Finding the pressure that gives Hf4CN2 (Cmme) a chosen lattice parameter a

For Hf4CN2 (Cmme), the task is to find the pressure at which the lattice parameter a equals 6.473 Å to within 0.004 Å. The runs below are PW91 calculations done in SIESTA. Calculations are available at 0, 2.5, 5 and 10 GPa and at no other settings.

At 10 GPa, the first run gives a value of 6.383 Å. At this point the value is too low. It is known that pressure usually shortens the lattice parameters, so the search moves to 2.5 GPa. The result there is 6.447 Å. A straight line through the last two runs reaches the target at about -0.5 GPa. The nearest available setting is 0 GPa, which gives 6.472 Å. This meets the tolerance, and the search finishes.